## Dependence of the volume per atom of BaMoO4 (I4_1/a) on the biaxial strain in the (001) plane

Which biaxial strain in the (001) plane brings the volume per atom of BaMoO4 (I4_1/a) to 16.613 Å³, within 0.050 Å³, was established by successive HSE06 calculations with VASP. Only the settings -3, -1.5, 0, +1.5 and +3 % can be examined, as the runs are restricted to these values.

The first calculation, at 0 %, gives 16.835 Å³.

It is known that stretching a crystal usually gives it more volume. As the result so far was too high, the search continued with -1.5 %, yielding 16.585 Å³.

That result falls within the tolerance, which brought the search to an end.

Exactly 16.613 Å³ would correspond, by interpolation between the runs, to roughly -1.33 %.